At what pressure does RbAgI2 (P-3m1) get a density of 5.22 g/cm³, within 0.03 g/cm³? Calculations with PBEsol in VASP answer that. The available runs are at 0, 1, 2, 3 and 4 GPa, and computing at any other setting was not possible.

At 2 GPa, the first calculation comes out at 5.62 g/cm³. Given that pressure raises the density and that the result is too high, 1 GPa is next. That run returned 5.44 g/cm³.

Drawing a straight line through the last two points puts the target near -0.2 GPa. At 0 GPa, the closest setting available, the result is 5.23 g/cm³. Close enough: the result is within tolerance, and three runs were needed in total.